**Adjusting thickness of a film with (010) faces to reach a chosen density of states near the Fermi level in TaNbAl6 (C2/m)**

Using VASP with r2SCAN, the search determines the thickness of a film with (010) faces at which the density of states near the Fermi level of TaNbAl6 (C2/m) equals 0.8 states/eV per atom, within a tolerance of 0.1 states/eV per atom. Before these calculations, the crystal structures had been relaxed with a different method, PBE. Calculations are limited to a fixed set of settings, namely 3.9, 5.8, 7.7 and 9.6 Å.

The first run, at 5.8 Å, gives 0.6 states/eV per atom.

This is too low, and a single run does not show which way the setting should move, so a second run follows at 3.9 Å. It gives 0.8 states/eV per atom.

This meets the target within the allowed tolerance, and the search ends with two runs in total.